I wanted to find which of 12 films with (010) faces that contain arsenic has a minimum direct gap of 0.58 eV, within 0.04 eV, calculating the minimum direct gap for one candidate at a time with PBEsol in the unnamed code. Earlier calculations provide the mean nearest-neighbour distance for all candidates. I list them here.

\begin{tabular}{lrrr}
\hline
candidate & crystal structure & film & mean nearest-neighbour distance (Å) \\
\hline
AlGa4InAs2P4(010) & Cm & 11.9 Å & 2.38 \\
Ga3AsN2(010) & Cmc2\_1 & 8.9 Å & 1.98 \\
CdPbAsP(010) & Cc & 12.9 Å & 2.57 \\
AlGa4InAs6(010) & Cm & 12.2 Å & 2.45 \\
Al3InAs4(010) & Cm & 6.1 Å & 2.46 \\
In3AsP2(010) & Imm2 & 12.6 Å & 2.55 \\
AlGaIn2As4(010) & Cm & 10.4 Å & 2.49 \\
Ba2ZnAsN(010) & P2\_1/m & 8.3 Å & 2.23 \\
AlGaIn3As5(010) & Cm & 6.3 Å & 2.51 \\
In5AsP3N(010) & Imm2 & 8.2 Å & 2.42 \\
Ga3In3Sb2As4(010) & Cm & 12.8 Å & 2.54 \\
AlGa4SbAs4(010) & Cm & 8.2 Å & 2.46 \\
\hline
\end{tabular}

Earlier results for films with (010) faces that contain arsenic link the two properties: a larger mean nearest-neighbour distance mostly means a smaller minimum direct gap. I pick the candidate accordingly.

My first calculation was for AlGa4SbAs4(010). It gave 0.86 eV. The result is above the target. Next came CdPbAsP(010), with a larger mean nearest-neighbour distance of 2.57 Å, which gave 0.23 eV. A straight line through the last two results puts the target at a mean nearest-neighbour distance of about 2.51 Å. Of the remaining candidates, AlGaIn3As5(010) comes nearest (2.51 Å), and it gave 0.55 eV. With this result inside the tolerance, I have found the crystal, after three runs.